The workflow calculates the formation energy of 14 crystals of four elements, one at a time. It stops when a result lies within 0.1000 eV/atom of −2.5911 eV/atom. The calculations use PBEsol in VASP.

The following table lists the volume per atom of each candidate. These values come from earlier calculations.

| candidate | structure | volume per atom (Å³) |
|---|---|---|
| Ba2TaAsO6 | Pmm2 | 14.074 |
| Ti3Nb3Al2C4 | P3m1 | 12.735 |
| Ni2Pt4SiGe2 | Amm2 | 13.945 |
| Zr3HfTiN5 | Imm2 | 11.263 |
| InBSbAs | Pmm2 | 22.563 |
| Zn3Cd3Te4Se2 | Pm | 28.930 |
| AlGaNiPd | P4mm | 12.985 |
| LiHf2AlO6 | Pmm2 | 12.521 |
| Sr4H4BrCl3 | I4mm | 19.393 |
| Ba2CaWS6 | I4/m | 24.172 |
| ScAl2In2N5 | I-4m2 | 13.091 |
| TaNbW2Mo4 | R-3m | 15.889 |
| MgHfAl2O6 | R32 | 9.344 |
| Y2Sc3In3N8 | Pm | 12.525 |

For crystals of four elements, earlier results show a trend. Where the volume per atom is larger, the formation energy is mostly higher. The choice of candidates follows this trend.

The first calculation is for LiHf2AlO6. The formation energy is −2.9637 eV/atom.

The target is higher than this result. The next choice is Ba2TaAsO6, whose volume per atom is larger, at 14.074 Å³. It gives −2.6128 eV/atom.

Its result matches the target of −2.5911 eV/atom within the tolerance. This crystal is the one sought.